### Which of the crystals of space group R3m has the wanted maximum atomic spin moment

I wanted one of 12 crystals of space group R3m with a maximum atomic spin moment of 2.885 μB, within 0.050 μB. The candidates were calculated one by one with r2SCAN in the unnamed code.

Earlier calculations give the following density of states near the Fermi level for the candidates:

```
candidate	DOS within 0.2 eV of the Fermi level (states/eV per atom)
CoNi2Cu2	0.80
Co3Ni3Ir	1.05
CoNi3Ag4	0.66
Ni3Ag4Ir	0.75
CoNi3Pd4	0.83
Ni3Ag4Mo	0.74
Co3Ni3Pd	1.00
Ni3Ag4Rh	0.77
CoNi3Cu4	0.70
ZrVSiC	0.48
Fe4CoNi3	0.86
Co3Ni3Ru	1.12
```

The earlier results for crystals of space group R3m point to a trend: a higher density of states near the Fermi level mostly goes along with a larger maximum atomic spin moment. That's what guides the choice here.

1. The first candidate is CoNi3Ag4, and its maximum atomic spin moment comes out at 2.049 μB.
2. Since the result is below the target, I picked a crystal with a higher density of states near the Fermi level, Fe4CoNi3 with 0.86 states/eV per atom, and got 2.914 μB.

This one meets the target of 2.885 μB, so the search ends here after two runs.